### Crystals with the rock-salt structure: selection by Debye temperature

The aim was to find which of 9 crystals with the rock-salt structure had a Debye temperature of 704.74 K, within 20.00 K. The Debye temperature was calculated with GFN1-xTB in tblite for one candidate at a time. The following table gives the mean atomic mass of each candidate, which was known before the search began.

```
candidate	mean atomic mass (u)
TiC	29.9
VC	31.5
BAs	42.9
SiGe	50.4
BeSe	44.0
AgBr	93.9
InP	72.9
TiN	30.9
AgCl	71.7
```

The choice of candidates was guided by earlier results for crystals with the rock-salt structure, in which the Debye temperature was mostly lower where the mean atomic mass was higher.

The first candidate was InP, whose Debye temperature came out as 353.46 K. As the value fell short of the target, the next candidate was BAs, whose mean atomic mass was lower at 42.9 u. The result was 535.76 K. Being too low, the result led to the choice of TiC, a crystal with a lower mean atomic mass of 29.9 u, which yielded 816.18 K. By a linear estimate from the two latest results, the target corresponds to a mean atomic mass of about 35.1 u. The closest remaining candidate, VC at 31.5 u, yielded 707.00 K. This crystal matched the target of 704.74 K, and the search ended after four runs.